One at a time, 9 crystals of two elements are calculated with BLYP in VASP until one gives a maximum atomic spin moment of 1.706 μB within 0.030 μB. Crystal structures were relaxed beforehand with PBEsol.

For each candidate, the density of states near the Fermi level from earlier calculations is shown below.

```json
[
  {"candidate": "Fe2B (I4/mcm)", "DOS within 0.2 eV of the Fermi level (states/eV per atom)": 0.816},
  {"candidate": "Fe2Si (P6_3/mmc)", "DOS within 0.2 eV of the Fermi level (states/eV per atom)": 0.984},
  {"candidate": "FeNi (P4/mmm)", "DOS within 0.2 eV of the Fermi level (states/eV per atom)": 0.642},
  {"candidate": "FeGe (zinc blende)", "DOS within 0.2 eV of the Fermi level (states/eV per atom)": 1.956},
  {"candidate": "FeGe (P6_3/mmc)", "DOS within 0.2 eV of the Fermi level (states/eV per atom)": 1.145},
  {"candidate": "Fe2C (Pnnm)", "DOS within 0.2 eV of the Fermi level (states/eV per atom)": 0.823},
  {"candidate": "Fe3Sn (P6_3/mmc)", "DOS within 0.2 eV of the Fermi level (states/eV per atom)": 0.656},
  {"candidate": "MnZn (CsCl type)", "DOS within 0.2 eV of the Fermi level (states/eV per atom)": 0.559},
  {"candidate": "Ti3Fe5 (Im-3m)", "DOS within 0.2 eV of the Fermi level (states/eV per atom)": 0.633}
]
```

For crystals of two elements, earlier results show that a higher density of states near the Fermi level mostly goes with a smaller maximum atomic spin moment. This trend guides the choice of the next candidate.

1. We begin with Fe3Sn, obtaining 2.178 μB.
2. Next is Fe2Si, whose density of states near the Fermi level of 0.984 states/eV per atom is higher. Its result is 2.049 μB.
3. Linear estimation from the latest pair suggests a density of states near the Fermi level near 1.856 states/eV per atom, so FeGe (zinc blende) (1.956 states/eV per atom) is next, yielding 1.714 μB.

Since this agrees with the target of 1.706 μB, the search ends with this crystal.